For ZrWSi2 (Pmmm), we search for the pressure that brings the lattice parameter b to 3.8989 Å within 0.0010 Å. Each run is an LDA calculation in GPAW. Keep in mind that calculations can be run only at 0, 3, 6 and 9 GPa, so the answer has to be one of these settings.

A first run at 0 GPa yields 3.9078 Å. The result so far is too high, and pressure usually shortens the lattice parameters. On that basis the search continues with 3 GPa, which returns 3.8988 Å. This is within the tolerance, so the search ends here.